One at a time, 9 crystals of space group Pmmm are calculated with PBEsol in VASP until one reaches a mean nearest-neighbour distance of 2.66 Å, within 0.03 Å.

For guidance, the mean atomic mass of each candidate is given here.

```
candidate   mean atomic mass (u)
Ti2TaRuSi4                  61.3
Ti2TaRuO8                   42.1
InNiCuAg                    86.2
NiCuPdSn                    86.8
SrTiSnPbO6                  55.7
ZrSi2PbO8                   40.2
ZrSiO4                      30.6
FeNiPdPt                   104.0
MnMoB4                      32.4
```

For crystals of space group Pmmm, earlier results show mean atomic mass and mean nearest-neighbour distance mostly rising together. A higher mean atomic mass therefore points to a larger mean nearest-neighbour distance.

For ZrSiO4, the first candidate, the mean nearest-neighbour distance comes out as 1.90 Å. This is too low, so the next candidate has a higher mean atomic mass: InNiCuAg, at 86.2 u. It gives 2.66 Å. That matches the target of 2.66 Å, so this is the crystal sought. The search ends after two runs.